We look for a crystal with an elastic constant C12 of 75.1 GPa, within 7.0 GPa. There are 13 crystals of four elements to choose from. Each candidate is calculated on its own, with MACE-MPA-0 in MACE. We already know the volume per atom of every candidate from earlier calculations:

| candidate | structure | volume per atom (Å³) |
|---|---|---|
| Na2TaNbS6 | R3 | 22.161 |
| ScNbIr6B | F-43m | 14.376 |
| Mg2Mn4SeS5 | P3m1 | 23.474 |
| KLaRu2O6 | P4/mmm | 12.750 |
| Al2In4PN5 | P3m1 | 15.717 |
| La2CuAgSi2 | P-6m2 | 22.925 |
| Co3PtSiS2 | R-3m | 13.624 |
| Sr2ZrHfO6 | P4/mmm | 14.491 |
| TiCr2WC2 | P4mm | 10.837 |
| Al3NiIrRu | P4mm | 13.133 |
| FeNiPdPt | P4/mmm | 13.780 |
| Lu2ScAlO6 | R3 | 11.884 |
| GaIn3As2N2 | P3m1 | 20.808 |

We use a trend from earlier results. In crystals of four elements, a larger volume per atom usually comes with a lower elastic constant C12. Candidate 1 is FeNiPdPt. We get an elastic constant C12 of 154.7 GPa. The value is above the target. So the next crystal should have a larger volume per atom. GaIn3As2N2 has 20.808 Å³, and it gives 54.2 GPa. The result is too low. Next comes a crystal with a smaller volume per atom. We take Al2In4PN5 (15.717 Å³) and get 79.8 GPa. This value is close enough to 75.1 GPa. We have found our crystal.